This section asks which strain along [001] under uniaxial stress gives ZrSi3O8 (Fmm2) a volume per atom of 21.08 Å³, within 0.01 Å³. Each run is a rigid-ion Morse calculation in LAMMPS. Runs are only possible at the following settings: -3, -2, -1 and 0 %.

At 0 %, the starting point, the result is 21.18 Å³. So far the value is too high. Since stretching a crystal usually gives it more volume, the next run moves to the side that this points to, with -2 %, and gives 21.08 Å³. Since this lies within the tolerance, no further runs are needed.